This search varies the strain along [111] under uniaxial stress for Ge (diamond) until its mean nearest-neighbour distance comes within 0.0010 Å of 2.4651 Å. Each run uses MACE-MPA-0 in MACE 0.3.16. Runs are possible only at -1.6, -0.8, 0, +0.8 and +1.6 %.

A run at 0 % opens the search with 2.4765 Å. The current result is too high. It is known that stretching a crystal usually moves its atoms apart. This points to -1.6 %, which gives 2.4544 Å.

A linear estimate places the target at about -0.83 %. Since -0.8 % is the nearest available setting, the next run uses it and gives 2.4653 Å. The value falls within the tolerance. No further run is needed.

The following table gives every run, in the order it was made.

| strain (%) | mean nearest-neighbour distance (Å) |
|---|---|
| 0 | 2.4765 |
| -1.6 | 2.4544 |
| -0.8 | 2.4653 |